**Biaxial strain in the (001) plane needed to reach a target mean nearest-neighbour distance for ZrHf3O8 (P-42m)**

Sought here is the biaxial strain in the (001) plane that gives ZrHf3O8 (P-42m) a mean nearest-neighbour distance of 2.080 Å within 0.001 Å. The values come from CHGNet 0.3.0 in the chgnet package. Sampling is restricted to 0, +0.8, +1.6 and +2.4 %, with nothing in between.

A first calculation at 0 % returns 2.057 Å. Next is +1.6 %, chosen because stretching a crystal usually moves its atoms apart and the value so far is too low. It gives 2.073 Å.

A straight line through the last two runs reaches the target at about +2.30 %. The nearest available setting, +2.4 %, gives 2.080 Å. This falls within the tolerance, so the search for 2.080 Å ends with three runs.